The target is a volume per atom of 10.909 Å³ for LiInO2 (I4_1/amd), with a tolerance of 0.020 Å³. The biaxial strain in the (001) plane is varied between runs, each calculated with MACE-MPA-0+D3(BJ) in MACE 0.3.16. At settings other than -3, -1.5, 0, +1.5 and +3 %, no runs could be done.

The calculation at +3 % serves as a starting point and gives 11.211 Å³. The current result is too high, and stretching a crystal usually gives it more volume. This fixes the side on which the next setting is chosen. At +1.5 % the calculation gives 11.055 Å³. Drawing a straight line through the two most recent results gives an estimate of about +0.1 %. At the nearest available setting, 0 %, the value is 10.915 Å³. With this value the tolerance is met, and the search is complete.

The runs are summarized below in the order in which they were performed.

\begin{tabular}{lr}
\hline
strain (\%) & volume per atom (Å³) \\
\hline
3 & 11.211 \\
1.5 & 11.055 \\
0 & 10.915 \\
\hline
\end{tabular}